## Target net spin moment per atom: candidates among crystals of space group P4/mmm

We search 10 crystals of space group P4/mmm for a net spin moment per atom of 0.616 μB, allowing 0.030 μB. The net spin moment per atom of each candidate is computed separately with OFR2 in VASP. Before these calculations, all structures were relaxed with a different method, r2SCAN.

Earlier calculations give the density of states near the Fermi level of each candidate:

| candidate | DOS within 0.2 eV of the Fermi level (states/eV per atom) |
|---|---|
| AlCo5Si4 | 0.38 |
| BaYFe2O5 | 0.43 |
| SrYFe2O5 | 0.42 |
| Mn5AlSi4 | 0.49 |
| TaFePb2O6 | 0.25 |
| TaRuPb2O6 | 0.25 |
| Ba2TiRuO6 | 0.34 |
| CaYFe2O5 | 0.39 |
| Ca2Cr2O5 | 0.51 |
| Cr5AlSi4 | 0.66 |

Candidates are chosen using a trend seen in earlier results for crystals of space group P4/mmm. Those with a higher density of states near the Fermi level mostly show a larger net spin moment per atom. First, TaFePb2O6: the result is 0.427 μB. Since the value is below the target, we turn to Ba2TiRuO6, with a higher density of states near the Fermi level of 0.34 states/eV per atom. It returns 0.117 μB. Against the rule of thumb, Ba2TiRuO6 took the value further from the target. The density of states near the Fermi level alone does not decide the outcome, and we go on. To raise the value, the next candidate has a higher density of states near the Fermi level. This is Mn5AlSi4 at 0.49 states/eV per atom, giving 0.599 μB. This crystal falls within the tolerance and is therefore the match. The search took three runs.